Among 12 point defects in crystals that contain sulfur, we look for a crystal whose change in volume per atom equals -5.792 % within 0.100 %. Each candidate is calculated in turn with r2SCAN in the unnamed plane-wave code. We collect the distance to the site's neighbours of the candidates, taken from earlier calculations, in the following table.

| candidate | crystal structure | defect | mean distance to neighbours (Å) |
|---|---|---|---|
| Cd5S4O | I-4m2 | P-doped, cell of 30 atoms | 2.536 |
| AgSbS | Pnma | P-doped, cell of 24 atoms | 2.436 |
| Ag2GeS3 | Cmc2_1 | Bi-doped, cell of 36 atoms | 2.649 |
| Cd2TeS | P3m1 | 25% Sb, +3% biaxial strain in the (0001) plane | 2.781 |
| SrCu2SiS4 | I-42m | In-doped, cell of 32 atoms | 2.417 |
| SnS2 | Fd-3m | 25% Si | 2.355 |
| Sc2S3 | Fddd | Bi-doped, cell of 40 atoms | 2.973 |
| MgCd5S6 | P3m1 | Te-doped, cell of 36 atoms | 2.779 |
| ScIn3S6 | R3 | As-doped, cell of 30 atoms | 2.759 |
| Zn3Cd2Te2S3 | R3m | Cl-doped, cell of 40 atoms | 2.691 |
| CoS | NiAs type | Fe-doped, cell of 36 atoms | 2.379 |
| Ba2CuHgS4 | P4/mmm | Se-doped, cell of 32 atoms | 2.431 |

Among point defects in crystals that contain sulfur, a larger distance to the site's neighbours mostly goes with a larger change in volume per atom in earlier results. We use this trend to choose the next candidate.

1. The search begins with P-doped AgSbS, which yields -0.538 %.
2. Being above the target, this points to a crystal with a smaller distance to the site's neighbours, and SnS2 with 25% Si, at 2.355 Å, yields -5.746 %.

SnS2 with 25% Si meets the target with -5.746 %, after two runs.